Screening crystals that contain antimony for a target volume per atom

Among 11 crystals that contain antimony, one with a volume per atom of 26.5 Å³, within 0.6 Å³, is sought. The volume per atom is obtained with rev-vdW-DF2 in VASP, one candidate per run. Known values of mean atomic mass for all candidates are listed here.

\begin{tabular}{lr}
\hline
candidate & mean atomic mass (u) \\
\hline
InGe2SbS5 (R3m) & 60 \\
Ge2Sb4Te5S3 (Pm) & 98 \\
InGeSb3Te7 (P3m1) & 120 \\
Sb2O3 (P2\_1/c) & 58 \\
BiSb3Te3Se3 (Cm) & 119 \\
Sn2SbS2I3 (Cmcm) & 100 \\
Sb2AsS2 (C2/m) & 77 \\
ScInSbI (P-6m2) & 102 \\
AlBSbN (Pmm2) & 43 \\
InGe2SbSe5 (P3m1) & 86 \\
NaSbS2 (R-3m) & 52 \\
\hline
\end{tabular}

Earlier results for crystals that contain antimony show that those with a higher mean atomic mass mostly have a larger volume per atom. This guides the choice of the next candidate. For the first candidate, AlBSbN, the volume per atom comes out as 16.4 Å³. Since the value is below the target, a crystal with a higher mean atomic mass is chosen next. This is Ge2Sb4Te5S3 (98 u), which gives 28.3 Å³. Joining the two most recent results by a straight line indicates a mean atomic mass of about 90 u. Among those left, InGe2SbSe5 (86 u) lies nearest and gives 24.6 Å³. No remaining candidate has a mean atomic mass between 86 u and 98 u, which is where the results and the search rule place the wanted crystal. The search therefore ends without a match after three runs. Of the crystals computed, Ge2Sb4Te5S3 came closest, with 28.3 Å³.